Aim: among 8 rhenium-doped crystals that contain silicon, find one with a change in volume per atom of −0.396 %, within 0.070 %. Candidates are calculated one by one with r2SCAN in VASP. From earlier calculations, the candidates have the following distances to the site's neighbours:

| candidate | crystal structure | defect | mean distance to neighbours (Å) |
|---|---|---|---|
| Si | diamond | Re-doped, cell of 32 atoms | 2.3679 |
| W2MoSi6 | C222 | Re-doped, cell of 36 atoms | 2.6173 |
| MoSi2 | P6_222 | Re-doped, cell of 27 atoms | 2.6144 |
| WMoSi3Ge | P4mm | Re-doped, cell of 24 atoms | 2.6275 |
| PtSi | Pnma | Re-doped, cell of 32 atoms | 2.6513 |
| WMo2Si6 | C222 | Re-doped, cell of 36 atoms | 2.6165 |
| CrSi2 | P6_222 | Re-doped, cell of 27 atoms | 2.5539 |
| CoSi2 | fluorite | Re-doped, cell of 24 atoms | 2.2960 |

Among rhenium-doped crystals that contain silicon, those whose distance to the site's neighbours is larger have mostly shown a smaller change in volume per atom in earlier results. The search uses this as a guide.

First up is Re-doped Si, at 0.289 %.

To come down, the next choice is Re-doped CrSi2, whose distance to the site's neighbours of 2.5539 Å is larger. It gives 1.694 %.

Moving away from the target, Re-doped CrSi2 shows that distance to the site's neighbours is not the only factor. The search goes on. To come down, the next choice is Re-doped WMoSi3Ge, whose distance to the site's neighbours of 2.6275 Å is larger. It gives −0.357 %.

The result meets the target of −0.396 %, which ends the search with this crystal.